The aim was to find the biaxial strain in the (110) plane for which Sr2TiSnO6 (Fm-3m) has a density of 5.626 g/cm³, to a tolerance of 0.006 g/cm³. Calculations were carried out with PBE in GPAW. Runs are available at -0.5, 0, +0.5 and +1 % and at no other settings.

The first calculation, at 0 %, gave 5.586 g/cm³.

It is known that stretching a crystal usually lowers its density. With the current value too low, the search moved to -0.5 %, where the result was 5.623 g/cm³.

The result is within the tolerance, and no further runs were needed. In total the search took two runs.